Screening crystals that contain sodium for a given minimum direct gap

Which of 10 crystals that contain sodium has a minimum direct gap of 1.646 eV, within 0.070 eV? Candidates are calculated one at a time with PBEsol+D3(BJ) in GPAW 26.7.0. Before the calculations, the structures were relaxed using r2SCAN.

The table lists the mean atomic mass of the candidates, which is already available.

```
candidate,mean atomic mass (u)
NaZnP (P4/nmm),40
NaSbS2 (C2/c),52
Na2HgI4 (P-42m),108
NaNO2 (Imm2),17
Na2Zn2O3 (P2_1/c),32
NaCdBO3 (C2/c),32
NaMgP (P4/nmm),26
Na2Be2O3 (P2_1/c),16
NaIO4 (I4_1/a),36
K5NaS3 (P-62m),35
```

Among crystals that contain sodium, a higher mean atomic mass has mostly gone together with a smaller minimum direct gap in earlier results, and the choice was made accordingly.

Starting with K5NaS3, the calculated minimum direct gap is 1.398 eV. Since the value is too low, the next candidate should have a lower mean atomic mass. NaMgP (26 u) is chosen and gives 1.624 eV. The result matches the target of 1.646 eV, so this is the crystal sought. The search took two runs.